**Screening crystals of two elements for a target band gap**

Goal: a band gap of 3.36 eV, within 0.20 eV, among 11 crystals of two elements. Method PBE+D3, program GPAW, one crystal per run.

Mean nearest-neighbour distance for each candidate, from earlier calculations:

| candidate | mean nearest-neighbour distance (Å) |
|---|---|
| AgBr (zinc blende) | 2.6866 |
| Li2Te (antifluorite) | 2.7749 |
| MgBr2 (R-3m) | 2.6857 |
| SrO (rock salt) | 2.5812 |
| CdSe (rock salt) | 2.8333 |
| CdS (rock salt) | 2.7207 |
| CdTe (rock salt) | 3.0183 |
| ZnSe (wurtzite) | 2.4494 |
| SiS2 (I-42d) | 2.1521 |
| AlP (zinc blende) | 2.3742 |
| MgCl2 (R-3m) | 2.5138 |

Previous results for crystals of two elements: larger mean nearest-neighbour distance, mostly smaller band gap. Used to order the candidates.

Began with MgCl2, which gives 5.49 eV. Above target, so larger mean nearest-neighbour distance next: Li2Te, mean nearest-neighbour distance 2.7749 Å, gives 2.44 eV. Linear estimate puts the mean nearest-neighbour distance at about 2.6961 Å, so AgBr (2.6866 Å) is next. It gives 1.06 eV. Away from the target with AgBr, contrary to what mean nearest-neighbour distance suggested. Continuing the search. To bring the result up, SrO is calculated next, with a smaller mean nearest-neighbour distance of 2.5812 Å. It gives 3.37 eV. This crystal fits. No further candidates checked.